### Target minimum direct gap: a search through crystals that contain aluminium

The question was which of 9 crystals that contain aluminium came to a minimum direct gap of 0.99 eV, within 0.10 eV. Candidates were calculated one after the other with PBE in CP2K.

Known from previous calculations, the volume per atom of the candidates was as follows.

| candidate | structure | volume per atom (Å³) |
|---|---|---|
| Al3InAs4 | Amm2 | 25.11 |
| ScAlCu2O4 | P2/m | 11.69 |
| BaNb2Al2Pb3O12 | I4mm | 12.87 |
| Al2GaAs2P | I-4m2 | 22.74 |
| MgAl2C2 | P-3m1 | 11.64 |
| Al2GaN3 | Immm | 8.90 |
| ScAl3N4 | Pm | 11.55 |
| TaAl2SbO8 | P2 | 10.40 |
| LuYAl2O6 | P-3m1 | 11.81 |

For crystals that contain aluminium, earlier results showed volume per atom and minimum direct gap moving in opposite directions: where the volume per atom was larger, the minimum direct gap was mostly smaller. The candidates were chosen accordingly.

Run 1 was on ScAl3N4. The minimum direct gap came to 3.69 eV.

Result too high. Moved to a larger volume per atom with Al3InAs4 (25.11 Å³): 0.93 eV.

That matched the target of 0.99 eV within the tolerance, and the search among crystals stopped here.